## Among crystals that contain zirconium, a crystal with the wanted density

One candidate at a time, PBE calculations in the unnamed code give the density of 11 crystals that contain zirconium, with the aim of reaching 16.493 g/cm³ within 0.400 g/cm³. The table below gives the known mean atomic mass of each candidate.

```
candidate,mean atomic mass (u)
Sc2ZrN3 (P6/mmm),37
Na3ZrB (P6_3/mmc),34
Zr2AgO4 (I4/mmm),51
Zr3O2 (P6/mmm),61
Zr2F (P4_2/nmc),67
ZrHCl4 (P4/mmm),39
MgZr2H6 (P-3m1),24
Zr2PdS3 (P4/mmm),64
ZrRe3 (P6_3/mmc),162
Zr5Si (R32),81
ZrFeOs (P4/nmm),112
```

Among crystals that contain zirconium, a higher mean atomic mass has mostly gone with a higher density in earlier results, and the search uses this as a guide.

ZrHCl4 is calculated first. Its density is 1.700 g/cm³.

The result lies below the target. The next candidate therefore has a higher mean atomic mass: ZrRe3, at 162 u, which gives 16.290 g/cm³.

The target is reached with ZrRe3, at 16.290 g/cm³. In total, two runs were made.